# Crystals of space group Pm that contain phosphorus and the search for a wanted formation energy

This section searches 10 crystals of space group Pm that contain phosphorus for a formation energy of -0.70 eV/atom, with a tolerance of 0.02 eV/atom. We compute the formation energy of one candidate after another with PBEsol in VASP.

Previous calculations provide the volume per atom of all candidates, and the following table summarizes them.

```
candidate       volume per atom (Å³)
Al8Sb3As2P3                   24.157
Fe6Ni2As3P                    11.582
In4AsP3                       26.054
AlGaInP3                      21.869
Na6Mn2AsPC2O14                12.228
Y2GaBP4                       19.559
Al2In2BiP3                    25.373
NaLaZnCd3P4                   21.588
Al6As4PN                      19.889
Co2Sb2PS                      16.229
```

Earlier results for crystals of space group Pm that contain phosphorus show that those with a larger volume per atom mostly have a higher formation energy. This guides the choice of candidates.

The first candidate is AlGaInP3, and its formation energy comes out as -0.38 eV/atom.

Too high a value calls for a smaller volume per atom. With 19.559 Å³, Y2GaBP4 fits, and its calculation yields -0.70 eV/atom.

Here the result agrees with the target of -0.70 eV/atom, which identifies this crystal as the one sought.